### Screening films with (100) faces that contain copper by surface energy

Among 11 films with (100) faces that contain copper, we look for a crystal whose surface energy equals 2.8 J/m² within 0.1 J/m². Each candidate is calculated in turn with EAM in LAMMPS. Earlier calculations provide the mean nearest-neighbour distance for every candidate, as the following table shows.

```
candidate     crystal structure   film  mean nearest-neighbour distance (Å)
Ni2Cu3(100)                C2/m  7.2 Å                                2.480
AlCu5(100)                 C2/m  6.3 Å                                2.548
Al2CuAg(100)               Imm2  4.4 Å                                2.656
Al6Cu(100)                 C2/m  5.6 Å                                2.609
NiCu2Ag(100)              I-4m2  5.5 Å                                2.577
Al3Cu4(100)                C2/m  4.2 Å                                2.539
Cu2Pt(100)               I4/mmm  5.5 Å                                2.512
CuAu(100)                  Pmmn  8.4 Å                                2.565
CoNiCu(100)                I4mm  3.7 Å                                2.454
AlCu8(100)               I4/mmm  7.6 Å                                2.531
NiCu(100)                  C2/m  9.9 Å                                2.484
```

In earlier results for films with (100) faces that contain copper, the surface energy is mostly lower where the mean nearest-neighbour distance is larger. This guides which candidate we examine next. For Cu2Pt(100), the first candidate, we obtain a surface energy of 2.3 J/m². Being below the target, this points to a crystal with a smaller mean nearest-neighbour distance, and Ni2Cu3(100), at 2.480 Å, yields 2.8 J/m². The result identifies this crystal as the one sought.